## Screening crystals of space group R3m for a chosen density

Which of 17 crystals of space group R3m has a density of 2.5 g/cm³, within 0.4 g/cm³? The search answers this by calculating one candidate at a time with optB88-vdW in SIESTA 5.4.2. The table below lists the known mean atomic mass of each candidate.

```
candidate     mean atomic mass (u)
AlNiRhIr                        95
GaSe                            74
NbSbCl                          83
AlCu2Ir                         87
GeSb2S4                         63
GaBAsP                          47
InBN2                           38
Ge2Sb4Te5Se3                   108
WTe2                           146
NaPO3                           20
WC                              98
ZnCdSeS                         72
NbSbF                           78
GaAgTeSe                        96
CdZnS2                          60
In7Sb3P4                        92
Mg7Se3S4                        38
```

Within crystals of space group R3m, the density is mostly higher where the mean atomic mass is higher. This rule from earlier results directs the search.

The first run is for CdZnS2. It gives 4.3 g/cm³. The target is lower than this. A lower mean atomic mass is needed. GaBAsP, with 47 u, yields 4.4 g/cm³. The result for GaBAsP departs from the expected trend. The mean atomic mass does not account for everything. Further candidates follow. With the result too high, InBN2 is chosen next for its lower mean atomic mass of 38 u. It gives 5.8 g/cm³. The value for InBN2 moved away from the target. This shows that the mean atomic mass is only part of the picture. The search proceeds. Since the value is too high, we pick a candidate with a lower mean atomic mass. That is NaPO3, at 20 u, which yields 2.5 g/cm³. The result matches the target of 2.5 g/cm³ within the tolerance. The search ends with this crystal.